This search asks which pressure gives YAlInN3 (I4mm) a lattice parameter a of 3.23 Å, with a tolerance of 0.01 Å. The answer comes from a series of calculations with PET-OMAD-S in UPET. Only 0, 2.5, 5, 7.5 and 10 GPa are available as settings for the runs, and any answer must be chosen from among them.

The first run is made at 7.5 GPa and gives a value of 3.25 Å. Since the result so far is too high and since pressure usually shortens the lattice parameters, the sensible next step is 10 GPa. Running it gives 3.23 Å. The result lies within the tolerance, which means the search is finished. Reaching 3.23 Å took two runs.